Which biaxial strain in the (0001) plane gives PrRu3B2 (P6/mmm) a volume per atom of 12.42 Å³, within 0.03 Å³? Runs with PBEsol in VASP 6.6.1 are carried out until this is settled. Calculations can be carried out only at the following settings: -3, -2, -1 and 0 %.

A first calculation is made at -3 %. The result is 12.34 Å³. The value obtained so far is too low. Since stretching a crystal usually gives it more volume, the next run uses -1 %, which gives 12.62 Å³.

According to a straight line through the last two points, the target lies at roughly -2.4 %. At -2 %, the nearest available setting, the value is 12.47 Å³. Although the target of 12.42 Å³ lies between the results for -3 % and -2 %, which are adjacent among the available settings, neither is close enough. Setting -2 % comes closest, with 12.47 Å³. Interpolating linearly, the target would be reached at about -2.4 %.